We searched for the strain along the line at right angles to a shortest lattice vector under uniaxial stress that brought the density of states near the Fermi level of ReWMoS6 (single layer) to 0.485 states/eV per atom, within 0.010 states/eV per atom, using PBEsol calculations performed with VASP 6.6.1. The grid of settings comprised -2.4, -1.2, 0, +1.2 and +2.4 % only.

The initial setting was 0 %, giving 0.527 states/eV per atom. Since the value was above the target and one run gave no indication of direction, a second calculation was performed at +1.2 %, yielding 0.480 states/eV per atom. This agreed with the target of 0.485 states/eV per atom within the tolerance, and no more runs were needed after two runs. Between the runs, interpolation gave about +1.07 % as the setting for exactly 0.485 states/eV per atom.